For CaMg2Sb2 (P-3m1), we seek the biaxial strain in the (0001) plane that yields a band gap of 0.603 eV to within 0.020 eV, by means of PBEsol calculations in GPAW 26.7.0. The settings considered here are limited to 0, +1, +2 and +3 %.

A first run is performed at 0 % and gives 0.707 eV. With the extreme setting yielding an excessive value in the first run, the remaining candidates all lie on a single side. The subsequent calculation at +1 % returns 0.600 eV. The result agrees with 0.603 eV to within the tolerance, so the search ends here, after two runs in total. Interpolation indicates that exactly 0.603 eV corresponds to roughly +0.97 %.